Search over shear strain between [001] and [110] for the target minimum direct gap of Al4Sb3P (P-4m2)

This search looks for the shear strain between [001] and [110] at which the minimum direct gap of Al4Sb3P (P-4m2) comes to 0.86 eV, within 0.01 eV, using optB88-vdW in CP2K 2026.2. A relaxation with PBEsol precedes these calculations and supplies the crystal structures. Our setup supports runs at 0, +1.5, +3 and +4.5 % only.

Starting at 0 %, the calculation gives 0.92 eV. An extreme setting gives the first value, and that value is too high. The search therefore continues on the one remaining side with +1.5 %, which returns 0.91 eV. The last step moved in the right direction but not far enough, so the next run goes further, to +4.5 %. It gives 0.80 eV. From a linear estimate on the last two points, the target lies at about +2.9 %. The run at the nearest setting, +3 %, gives 0.86 eV. That is within the tolerance, which ends the search after four runs.